**Matching a required Sommerfeld coefficient within a set of crystals of space group P4/mmm**

For 10 crystals of space group P4/mmm, the Sommerfeld coefficient is calculated with PBEsol+DMFT in w2dynamics, candidate by candidate, until one reaches 0.638 mJ/(K²·mol of atoms) within 0.100 mJ/(K²·mol of atoms). The crystal structures were relaxed beforehand with a different method, r2SCAN. The DMFT results are for the paramagnetic state at 600 K.

The table below collects the quasiparticle mass enhancement of all candidates, as obtained in earlier calculations.

| candidate | mass enhancement |
|---|---|
| TiTaAl6 | 1.081 |
| VAu3 | 2.687 |
| TiAlAg2 | 1.555 |
| Ti2AlW | 1.096 |
| VGa | 1.350 |
| Ti2Pb2O5 | 1.199 |
| RuSi2 | 1.078 |
| Ti4Al3CoCu8 | 1.632 |
| Ti2InW | 1.119 |
| NiSiGe | 1.083 |

In crystals of space group P4/mmm, the Sommerfeld coefficient is mostly larger when the quasiparticle mass enhancement is larger, as earlier results show. The search uses this trend to pick candidates.

The search starts with Ti2InW, which gives 1.751 mJ/(K²·mol of atoms). Too high. The next candidate, RuSi2, has a smaller quasiparticle mass enhancement of 1.078 and gives 0.648 mJ/(K²·mol of atoms). With this value inside the tolerance, the crystal is the one sought, and the workflow finishes after two runs.